Using PBE in the unnamed code, I searched for the strain along [0001] under uniaxial stress at which GaInS3 (R-3) has a minimum direct gap of 0.53 eV, to within 0.01 eV. The available runs cover -1.5, -0.75, 0, +0.75 and +1.5 % and nothing in between.

The first run, at 0 %, gives 0.45 eV. That is too low, and one run does not tell me which way to go, so I try +1.5 % next. It gives 0.35 eV.

Drawing a straight line through the last two results puts the target at about -1.20 %. At -1.5 %, the nearest setting I can use, the result is 0.53 eV. This result meets the target within the tolerance, and three runs were enough.